The 10 crystals that contain oxygen considered here are calculated one at a time with MACE-MPA-0 in MACE, until one gives a Debye temperature of 223.63 K within 10.00 K. The mean atomic mass of each candidate is already known and is listed below.

| candidate | structure | mean atomic mass (u) |
|---|---|---|
| NaLiAl2O4 | Pc | 18.49 |
| MnCd3O4 | Pm-3m | 57.02 |
| Ba4ZnCu2HgO8 | I4/mmm | 66.90 |
| ScInO3 | R32 | 41.55 |
| LaLuTa2O8 | C2 | 66.98 |
| Ag6AsPO6 | R3 | 60.65 |
| BaCdSO | Cmcm | 74.45 |
| Y2CuAgO4 | P-3m1 | 51.65 |
| LaAl2GaO6 | R3 | 35.86 |
| ZnO | P4_2/mnm | 40.69 |

Earlier results for crystals that contain oxygen show that those with a higher mean atomic mass mostly have a lower Debye temperature. This guides the choice of candidate. The first candidate is MnCd3O4, with a Debye temperature of 359.13 K. The result exceeds the target. The next candidate is therefore BaCdSO, whose mean atomic mass is higher at 74.45 u, and it yields 219.43 K. With 219.43 K, BaCdSO satisfies the target of 223.63 K, after two runs.